## Choosing the biaxial strain in the (0001) plane for a desired density in WN (P6_3/mmc)

At which biaxial strain in the (0001) plane does the density of WN (P6_3/mmc) come to 16.287 g/cm³, within 0.070 g/cm³? This is determined here with PBE calculations carried out in VASP. It should be kept in mind that the runs are restricted to the settings -4.5, -3, -1.5 and 0 %.

Starting at 0 %, the calculation returns 16.078 g/cm³. Stretching a crystal usually lowers its density, as is known from physics. With the current value too low, this fixes the side on which the next setting lies, and -1.5 % was therefore run. Its result was 16.423 g/cm³. No available setting meets the target. The neighbouring settings -1.5 % and 0 % give results on either side of 16.287 g/cm³, but both lie outside the tolerance. Of the two, -1.5 % comes closer, with 16.423 g/cm³, and a linear interpolation between them places the target at about -0.9 %.